There are 13 crystals of space group P4/mmm to choose from. We look for one with a Young's modulus of 49.8 GPa, within 10.0 GPa. The Young's modulus is calculated with PET-OMat-S in UPET 0.3.1, one candidate at a time.

The mean nearest-neighbour distance of each candidate was calculated earlier. The next table gives these values.

\begin{tabular}{lr}
\hline
candidate & mean nearest-neighbour distance (Å) \\
\hline
Y2PN & 2.67 \\
MnFeCo2Ni2Pt2 & 2.52 \\
Cs2CdPbBr5Cl & 3.07 \\
Ba2ScNbO6 & 2.20 \\
MgCoO2 & 1.99 \\
VCrN2 & 2.05 \\
Ti2AlMo & 2.74 \\
Ti3TaCu2 & 2.73 \\
Ti2TaAl12Mo & 2.71 \\
La3MnAl2O9 & 2.07 \\
LaVZn2 & 2.81 \\
NbCo6W & 2.53 \\
Ti2InW & 2.79 \\
\hline
\end{tabular}

Earlier data on crystals of space group P4/mmm help here. In these, the Young's modulus is mostly lower where the mean nearest-neighbour distance is larger. This tells us which candidate to try. We start with Ti3TaCu2. The result is 118.8 GPa. This is too high. So we pick a crystal with a larger mean nearest-neighbour distance: Cs2CdPbBr5Cl, with 3.07 Å. It gives 24.1 GPa. The result is below the target. The next candidate should have a smaller mean nearest-neighbour distance. We take LaVZn2, whose mean nearest-neighbour distance is 2.81 Å. It gives 56.4 GPa. This crystal meets the tolerance. The search ends after three runs.